# Tuning the longitudinal speed of sound of HfB2 (P6/mmm) by pressure

Which pressure gives HfB2 (P6/mmm) a longitudinal speed of sound of 7.438 km/s within 0.010 km/s? Calculations with PBEsol in Quantum ESPRESSO 7.5 answer this. Calculations are available only at 0, 2.5, 5 and 10 GPa.

The first run, at 0 GPa, gives 7.293 km/s.
Too low a value from the first run, made at the outermost setting, leaves one side to search. Running 2.5 GPa next yields 7.366 km/s.
By a linear estimate, the target lies at about 5.0 GPa. The next run uses 5 GPa, the nearest available, and gives 7.436 km/s.
That matches the target of 7.438 km/s within the tolerance, and the search stops here.